Finding the biaxial strain in the (100) plane that gives LaYAl2O6 (I-42m) a chosen density

Let us ask at what biaxial strain in the (100) plane the density of LaYAl2O6 (I-42m) equals 5.934 g/cm³, allowing a tolerance of 0.010 g/cm³. The answer comes from calculations with PBEsol, made in the unnamed code. For this question the available settings are 0, +1, +2 and +3 %, and the answer must be drawn from among them.

The first run, at 0 %, gives 6.021 g/cm³. The value so far is too high. Since stretching a crystal usually lowers its density, the next setting lies on the side that corrects this, and it is +2 %. It gives 5.859 g/cm³. A straight line through the last two points meets the target at about +1.1 %. The nearest available setting, +1 %, yields 5.939 g/cm³. With this result inside the tolerance, the search is complete. It took three runs.